**Setting the biaxial strain in its plane so that SnSeS (single layer) has the required minimum direct gap**

Which biaxial strain in its plane gives SnSeS (single layer) a minimum direct gap of 1.399 eV, within 0.005 eV? Runs with r2SCAN+D3(BJ)-ATM in the unnamed code settle this. Restrict the search to 0, +0.75, +1.5 and +3 %, since these are the only settings at which runs can be carried out.

Starting at 0 %, the calculation gives 1.345 eV. Since the first run was already at an end of the range and came out too low, all remaining settings lie on one side. +0.75 % is next and gives 1.374 eV. Linearly, the target would lie at about +1.40 %. The closest setting available is +1.5 %. It gives 1.401 eV. This is within the tolerance of the target, so the search ends here.